The question is what biaxial strain in the (001) plane brings the in-plane stress of ZrTiGe2 (Pmma) to -5.70 GPa, give or take 0.40 GPa. It is settled by PBE calculations in GPAW. Runs are possible only at -2, -1, +1 and +2 %.

The first run, at -1 %, gives -2.55 GPa.

-2 % is tried next because the value so far is too high and more stretching needs more tensile stress. The result is -5.43 GPa.

This lies close enough to the target of -5.70 GPa, and the search stops after two runs.